## Setting the volume per atom of HfVSiC (R3m) by varying the pressure

We search for the pressure that sets the volume per atom of HfVSiC (R3m) to 12.59 Å³ within 0.06 Å³. Each run uses PBEsol in VASP. Calculations are available only at 0, 5, 10 and 20 GPa.

Our first run uses 20 GPa and returns 12.10 Å³.

The current result is too low. It is known that pressure lowers the volume per atom. This points to 10 GPa, which yields 12.62 Å³.

The target, 12.59 Å³, is thus met within the tolerance. In total the search took two runs.

Interpolating the runs, we estimate that 10.58 GPa would give exactly 12.59 Å³.